This entry tracks a search for the pressure that brings the minimum direct gap of Cs2NaYCl6 (Fm-3m) to 8.72 eV, within 0.01 eV, using GLLB-SC calculations in GPAW. The geometries used here come from an earlier relaxation with r2SCAN, not with the method that produced the tabulated values. Bear in mind that we can only look at 0, 0.5, 1 and 1.5 GPa, since those are the settings for which runs can be done here.

The search begins at 1 GPa, which gives 8.66 eV. That is too low, and one run alone does not show which way to move, so a second run was made at 1.5 GPa. It gives 8.64 eV.

Since the value moved away from the target, the next run was made at 0.5 GPa, on the other side. The result is 8.69 eV. From the last two runs, a linear estimate places the target at about -0.10 GPa. At 0 GPa, the closest available setting, the result is 8.72 eV. The search is finished: the result lies within the tolerance, reached in four runs.